# GaInS3 (Cmc2_1): adjusting biaxial strain in the (010) plane to reach a chosen band gap

We determine the biaxial strain in the (010) plane for which the band gap of GaInS3 (Cmc2_1) equals 3.30 eV within 0.02 eV, and we do so by running HSE12+SOC calculations in the unnamed code. For the geometry, we rely on a prior relaxation with r2SCAN+D3(BJ). Our runs are limited to the settings -1.5, -0.75, 0, +0.75 and +1.5 %.

We begin with a run at 0 %, which gives 3.10 eV.

The value lies below the target. Since a single run does not tell us the direction, we try +1.5 % next and obtain 2.87 eV.

From a linear estimate based on the last two runs, we expect the target near −1.30 %. We run at −1.5 %, the closest available setting, and obtain 3.31 eV.

Since the value is within the tolerance, the search ends.